## The minimum direct gap of Ga2AsP (P-4m2) as a function of biaxial strain in the (100) plane

The aim is the biaxial strain in the (100) plane that brings the minimum direct gap of Ga2AsP (P-4m2) to 1.594 eV within 0.020 eV. The calculations use HSE06@PBE in GPAW. Structural relaxation had been carried out with PBE before the present calculations. Calculations are available only at -1, 0, +1 and +2 %.

The calculation at +1 %, the starting point, gives 1.384 eV. A single run leaves the direction open, and the value is below the target. We therefore calculate at 0 % as well and obtain 1.588 eV. This result lies within the tolerance, which ends the search after two runs.